Adjusting biaxial strain in the (0001) plane to reach a specified basal-plane phonon-limited resistivity at 300 K in Zn (hcp)

Which biaxial strain in the (0001) plane gives Zn (hcp) a basal-plane phonon-limited resistivity at 300 K of 10.6 μΩ cm, to within 0.2 μΩ cm? This is determined by calculations with r2SCAN in the unnamed plane-wave code. No settings other than -1, 0, +1 and +2 % can be run.

A first calculation at 0 % yields 9.5 μΩ cm.
Too low. To find the direction, a second run follows at +2 %, giving 7.4 μΩ cm.
A linear estimate from the last two runs puts the target near −1.0 %. The next run is at −1 %, the closest setting available, and gives 10.5 μΩ cm.
This matches the target within tolerance. Three runs in total.